## Matching a change in volume per atom specification within mercury-doped crystals

This memo reports a search among 12 mercury-doped crystals for one with a change in volume per atom of 2.98 %, to within 0.20 %. Candidates are calculated one after another with r2SCAN+rVV10 using the unnamed code. Earlier calculations give the distance to the site's neighbours for every candidate, as listed below.

```
candidate   crystal structure                      defect  mean distance to neighbours (Å)
InAg6Sn                  Pmm2  Hg-doped, cell of 32 atoms                             3.01
Bi3SbTe5Se                 Cm  Hg-doped, cell of 40 atoms                             3.33
SrAlGaS4               P4/nbm  Hg-doped, cell of 28 atoms                             2.50
In2Si2O7                 C2/m  Hg-doped, cell of 33 atoms                             2.31
Ga2Te5                   I4/m  Hg-doped, cell of 56 atoms                             2.82
ScAlGaInO6                 R3  Hg-doped, cell of 40 atoms                             2.24
GaCdSbS                   R3m  Hg-doped, cell of 28 atoms                             2.69
Cu3AsS4                Pmn2_1  Hg-doped, cell of 32 atoms                             2.55
Al2O3                    R-3c  Hg-doped, cell of 70 atoms                             2.19
AlGa2In3N6                 Cm  Hg-doped, cell of 36 atoms                             2.25
InS                      Pnnm  Hg-doped, cell of 32 atoms                             2.70
NbAlO4                   Pbcn  Hg-doped, cell of 48 atoms                             2.18
```

As earlier results for mercury-doped crystals show, a larger distance to the site's neighbours usually means a smaller change in volume per atom. Candidates are chosen with this in mind.

Starting with Hg-doped InS gives a change in volume per atom of -2.86 %.

With the result too low, the search moves to Hg-doped NbAlO4, whose distance to the site's neighbours is 2.18 Å, a smaller value. It yields 2.89 %.

Target of 2.98 % met. This crystal is the one the search was after.